**Determination of the strain along [1-100] under uniaxial stress that sets the transverse strain of ScTaSbP (P-6m2)**

This search looks for the strain along [1-100] under uniaxial stress that gives ScTaSbP (P-6m2) a transverse strain of 0.86 %, allowing 0.09 %. All runs are done in UPET with PET-OMat-S. For this search, runs are limited to -2.4, -1.2, +1.2 and +2.4 %.

Starting point: +1.2 %, with a result of -0.43 %. -2.4 % is chosen next because the value so far is too low and a crystal that is stretched in one direction usually shrinks across it. It gives 0.91 %. This meets the target of 0.86 % within the tolerance, and the search is complete after two runs. Interpolation between the runs places an exact value of 0.86 % at about -2.27 %.